Out of 10 crystals of space group P3m1, we want the one with a minimum direct gap of 0.894 eV, within 0.080 eV. Candidates are calculated in turn with PW91, using Quantum ESPRESSO 7.5. The crystal structures were relaxed beforehand with PBE, a different method from the one used here. For all candidates the mean atomic mass is known in advance:

| candidate | mean atomic mass (u) |
|---|---|
| Si3Sn2C5 | 38.17 |
| ZnPbTeSe | 119.79 |
| SiGe | 50.36 |
| Mg3TeSeS | 51.92 |
| SiC | 20.05 |
| AlIn2As2P | 72.91 |
| Si5Ge | 35.51 |
| Si3Pb2C5 | 55.87 |
| Y3Sc2GaN6 | 42.53 |
| Si3Ge2C5 | 28.96 |

For crystals of space group P3m1, earlier results point to a pattern: when the mean atomic mass is higher, the minimum direct gap is mostly smaller. We choose candidates with that in mind.

We start with Si3Pb2C5: 0.295 eV. Too low, which points to a lower mean atomic mass. Si3Sn2C5, at 38.17 u, gives 1.958 eV. Drawing a line through the last two points, the target sits near a mean atomic mass of 49.49 u. SiGe comes closest with 50.36 u and gives 0.907 eV. So this crystal is the one we were looking for.